Using UPET 0.3.1 and PET-MAD-S 1.6, we sought the biaxial strain in the (0001) plane at which the density of Mo3Si5C8 (P3m1) comes to 4.732 g/cm³, with a tolerance of 0.008 g/cm³. We can run at -0.75, 0, +0.75 and +1.5 % and at no other setting.

At 0 %, the starting value is 4.841 g/cm³. Because stretching a crystal usually lowers its density, a result that is too high points to +1.5 %. That run gives 4.737 g/cm³. That matches 4.732 g/cm³ within tolerance, so the search stops here, after two runs.